**Density of ScInN2 (C2/m) as a function of biaxial strain in the (001) plane**

This record follows a search for the biaxial strain in the (001) plane that brings the density of ScInN2 (C2/m) to 6.585 g/cm³, within 0.008 g/cm³. All runs used PBEsol in VASP. Keep in mind that runs exist for -1, -0.5, 0, +0.5 and +1 % only.

Starting at 0 %, we obtain 6.546 g/cm³. We know that stretching a crystal usually lowers its density. With the value too low, the next run uses -1 % and gives 6.625 g/cm³. A straight line through the two latest points meets the target at roughly -0.49 %, so the next run is at the nearest available setting, -0.5 %. It yields 6.586 g/cm³. With this result the target of 6.585 g/cm³ is met, and the search ends.